### Matching a target density of states near the Fermi level across crystals of space group I-42m that contain oxygen

Among 9 crystals of space group I-42m that contain oxygen, we look for a density of states near the Fermi level of 0.48 states/eV per atom, within 0.01 states/eV per atom. One candidate at a time, PBEsol calculations in SIESTA give the density of states near the Fermi level. We start from the mean atomic mass, already known for all candidates:

| candidate | mean atomic mass (u) |
|---|---|
| SrCaTa2O6 | 59 |
| Cu2SiO4 | 31 |
| CaAg2SiO4 | 43 |
| Cu2SnO4 | 44 |
| SrCaNb2O6 | 41 |
| Cu2GeO4 | 38 |
| SrCaRu2O6 | 43 |
| KScNb2O6 | 37 |
| KNb2AlO6 | 35 |

The choice of candidates follows earlier results for crystals of space group I-42m that contain oxygen, in which those with a higher mean atomic mass mostly show a lower density of states near the Fermi level. First comes KScNb2O6, with a result of 0.59 states/eV per atom. The result is too high. Next comes SrCaNb2O6, whose mean atomic mass is higher at 41 u, and it yields 0.28 states/eV per atom. A straight line through the last two results puts the target at a mean atomic mass of about 38 u. Of the crystals left, Cu2GeO4 comes nearest, with 38 u. It gives 0.48 states/eV per atom. That makes this crystal the one we want, and we stop here.